We look for the share of Hf replaced by Zr at which the band gap of Hf3N4 (Fd-3m) reaches 0.77 eV within 0.02 eV, and answer this with PBEsol calculations in ABINIT. The available settings are 0, 16.7, 50, 83.3 and 100 %, and no others.

The search begins at 50 %, where the result is 0.64 eV. Since the result is too low and one run does not fix the direction, a second run follows at 16.7 %. It gives 0.76 eV. The result meets the target within the tolerance, and the search stops after two runs.